The aim was to find the pressure for which the lattice parameter c of Sr2TiPbO6 (P4/mmm) equals 8.197 Å to within 0.006 Å. To this end, SevenNet-l3i5 calculations were run with SevenNet. Calculations can be performed only at the following settings: 0, 1.5, 3 and 6 GPa.

A first calculation was made at 0 GPa, yielding 8.215 Å. A value that is too high has been obtained up to this point. Since pressure usually shortens the lattice parameters, the setting 1.5 GPa is selected next, and the result is 8.183 Å. The target of 8.197 Å is bracketed by the results for 0 GPa and 1.5 GPa, two neighbouring settings, yet it is not met within the tolerance by either. Of the two, 1.5 GPa comes closest, with 8.183 Å. If a straight line is drawn between the results, the target is reached at about 0.8 GPa.